### Screening crystals that contain indium by band gap

We search among 11 crystals that contain indium for one with a band gap of 1.4 eV within 0.1 eV, computing one candidate after the other with PBEsol+D3(BJ) in GPAW 26.7.0.

From earlier calculations we already know the formation energy of every candidate. The table collects these values.

| candidate | structure | formation energy (eV/atom) |
|---|---|---|
| AlGaIn2As3P | Cm | -0.22 |
| InBP2 | P-4m2 | 0.05 |
| In2CdSnP4 | I-42m | -0.11 |
| NaInS2 | R-3m | -1.06 |
| GaInN2 | P3m1 | -0.27 |
| GaInS2 | R3m | -0.65 |
| NaInSe2 | R-3m | -0.82 |
| Ga2InSb3 | P3m1 | -0.03 |
| In3SbAsP | P3m1 | -0.06 |
| AlInCu2O4 | P2/m | -1.55 |
| GaInO3 | R32 | -1.81 |

We let earlier results guide the choice: for crystals that contain indium, the band gap is mostly smaller where the formation energy is higher.

A first calculation for AlGaIn2As3P yields 0.6 eV. Since the value is too low, we choose NaInS2, with a lower formation energy of -1.06 eV/atom, and obtain 1.8 eV. A linear estimate from the last two results suggests a formation energy of roughly -0.78 eV/atom. The closest remaining candidate is NaInSe2 (-0.82 eV/atom), which yields 1.0 eV. The results so far and the search rule put the formation energy of the wanted crystal between -1.06 eV/atom and -0.82 eV/atom. No untried candidate falls in that range, so the search ends without a match. The closest result belongs to NaInSe2, with 1.0 eV.